This search goes through 11 films with (100) faces that contain antimony looking for an ionisation energy of 3.471 eV (tolerance 0.020 eV). Each candidate is calculated on its own, using PBE in GPAW.

Below is the band gap per candidate, as found in earlier calculations.

| candidate | crystal structure | film | band gap (eV) |
|---|---|---|---|
| AlGa2SbAs2(100) | Imm2 | 4.2 Å | 1.1 |
| AlIn2SbAs2(100) | Imm2 | 8.7 Å | 0.9 |
| InB2Sb3(100) | Imm2 | 3.9 Å | 1.0 |
| NaZnSb(100) | – | 9 Å, Zn at the surface | 0.2 |
| AlGa2Sb3(100) | Imm2 | 4.4 Å | 1.1 |
| CoSbS(100) | Pmn2_1 | 3.6 Å | 0.2 |
| Al4InSb5(100) | Imm2 | 6.7 Å | 0.2 |
| In3Sb2As(100) | Imm2 | 6.9 Å | 0.4 |
| AlIn2Sb3(100) | I-4m2 | 9.2 Å | 0.8 |
| Ga3SbAs2(100) | I-4m2 | 4.2 Å | 1.0 |
| PbSbBrO2(100) | I4mm | 7.9 Å | 2.0 |

Earlier results for films with (100) faces that contain antimony show that those with a larger band gap mostly have a higher ionisation energy, which helps pick the next candidate.

First candidate: InB2Sb3(100), with an ionisation energy of 4.625 eV. Since the value exceeds the target, the next candidate is NaZnSb(100), whose band gap is smaller at 0.2 eV. Its result is 3.466 eV. This is the crystal we were looking for, found after two runs.